A target change in volume per atom among point defects in crystals that contain nitrogen

Among 11 point defects in crystals that contain nitrogen, we search for one whose change in volume per atom is −0.91 % within 0.20 %. The candidates are calculated one by one with PBEsol, using Quantum ESPRESSO.

The table below gives the distance to the site's neighbours for each candidate, taken from earlier calculations.

```
candidate,crystal structure,defect,mean distance to neighbours (Å)
WMoN2,Pmn2_1,12.5% O,2.2313
Ga2InN3,P6_3mc,"Ti-doped, cell of 36 atoms",1.9257
ScAlIn2N4,Pm,6.25% O,2.1383
Al2Ga4P3N3,P3m1,"Cd-doped, cell of 36 atoms",2.2023
ZnGeN2,R3m,"O-doped, −0.8% biaxial strain in the (0001) plane, cell of 28 atoms",1.9962
W2MoN3,Amm2,"16.7% P, +1% biaxial strain in the (001) plane",2.3092
InBSbN,P3m1,"25% Si, −1.2% biaxial strain in the (0001) plane",1.9457
Al3Ga3PN5,P3m1,"Pb-doped, cell of 36 atoms",2.4347
HfWN2,P-6,11.1% Mo,2.0083
TaMoCN,P-6m2,25% B,2.2821
TiN,rock salt,"Rh-doped, cell of 32 atoms",2.1404
```

To choose among the candidates, we relied on a trend seen in earlier results for point defects in crystals that contain nitrogen: a larger distance to the site's neighbours mostly comes with a larger change in volume per atom.

We start with InBSbN with 25% Si, which gives 4.03 %.

Since the value is too high, the next choice is Ti-doped Ga2InN3, with a smaller distance to the site's neighbours of 1.9257 Å. Its result is −0.83 %.

This crystal is the one the search was after. Finding it took two runs in total.